We determine the biaxial strain in the (10-10) plane at which the volume per atom of VSi2 (P6_422) reaches 12.5 Å³ within 0.1 Å³, using PBE calculations in Quantum ESPRESSO. Calculations are available only at the following settings: -4.5, -3, -1.5 and 0 %.

An initial run at 0 % gives 12.8 Å³. The result so far is too high. Given that stretching a crystal usually gives it more volume, −1.5 % is chosen next and yields 12.5 Å³. This lies within the tolerance, and the search ends.